For MgZnCu (Imma), we search for the biaxial strain in the (001) plane that brings the volume per atom to 14.53 Å³. A result within 0.03 Å³ counts as a match. The method is PET-MAD-S 1.6, and the program is UPET. The runs are limited to -1.6, -0.8, 0, +0.8 and +1.6 %.

We start at 0 %. The result is 14.76 Å³.

It is known that stretching a crystal usually gives it more volume. The current value is too high, so the next setting was -0.8 %. This run gave 14.62 Å³.

From the last two runs, a straight line puts the target near -1.31 %. We use -1.6 %, which is nearest. This gives 14.47 Å³.

The settings -1.6 % and -0.8 % are neighbours. The target of 14.53 Å³ lies between their results. Neither result is within the tolerance. The closest one is -1.6 %, with 14.47 Å³. A straight line between the two results reaches the target at about -1.28 %.